The density of LiCu2Si (Heusler) depends on the pressure, and the task is to find the setting at which it equals 6.31 g/cm³ within 0.04 g/cm³. All calculations use LDA in Quantum ESPRESSO. Only the settings 0, 5, 10, 15 and 20 GPa are available for the runs.

At 0 GPa, the first run gives a value of 6.12 g/cm³. Pressure raises the density, as is known from physics. With the current value too low, this fixes the side on which the next setting lies, and 5 GPa was therefore run. Its result was 6.32 g/cm³. This result lies close enough to the target, so no further runs are needed.